Calculations with LDA in VASP locate the biaxial strain in the (001) plane that brings the mean nearest-neighbour distance of Cs2Nb2I3Br3 (Amm2) to 2.8772 Å, within 0.0009 Å. The runs are restricted to -1, -0.5, 0, +0.5 and +1 %.

The first run, at +0.5 %, gives 2.8721 Å. The value so far is too low. Since stretching a crystal usually moves its atoms apart, the next run uses +1 %, which gives 2.8767 Å. As this lies within the tolerance, no further runs are needed. The search took two runs.